Search over strain along [1-100] under uniaxial stress for the volume per atom of Al2GaInO6 (R3)

For Al2GaInO6 (R3), the strain along [1-100] under uniaxial stress is sought at which the volume per atom equals 10.18 Å³ to within 0.01 Å³. The runs are done with PBE in the unnamed plane-wave code. Runs are available only at 0, +1.5, +3 and +4.5 %.

The run at 0 % comes first and gives 10.11 Å³. So far the value was too low. The next setting, +1.5 %, lies on the side indicated by the fact that stretching a crystal usually gives it more volume. Its result was 10.18 Å³. This lies within the tolerance of the target, so the search ends.